Target: elastic constant C12 of 14.5 GPa ± 1.0 GPa among 8 crystals with the antifluorite structure. Candidates are calculated one by one with PET-OMAD-S in UPET. Earlier calculations give the mean nearest-neighbour distance of each candidate:

| candidate | mean nearest-neighbour distance (Å) |
|---|---|
| In2Au | 2.8315 |
| Rb2Se | 3.4430 |
| Rb2Te | 3.6503 |
| Na2Se | 2.9370 |
| In2Cd | 2.9573 |
| Be2C | 1.8684 |
| Rb2S | 3.3225 |
| Na2Te | 3.1408 |

Earlier results for crystals with the antifluorite structure show that those with a larger mean nearest-neighbour distance mostly have a lower elastic constant C12. This guides the choice of the next candidate.

The first candidate is Rb2Se. Its elastic constant C12 comes out as 10.0 GPa. Below target. Next is Rb2S, with a smaller mean nearest-neighbour distance of 3.3225 Å: 13.1 GPa. A straight line through the last two results puts the target at a mean nearest-neighbour distance of about 3.2681 Å. Nearest remaining: Na2Te (3.1408 Å), which gives 13.2 GPa. Too low, so a crystal with a smaller mean nearest-neighbour distance is next: Na2Se (mean nearest-neighbour distance 2.9370 Å). It gives 13.8 GPa. That is within the tolerance around the target of 14.5 GPa, so this crystal is the answer. The search took four runs.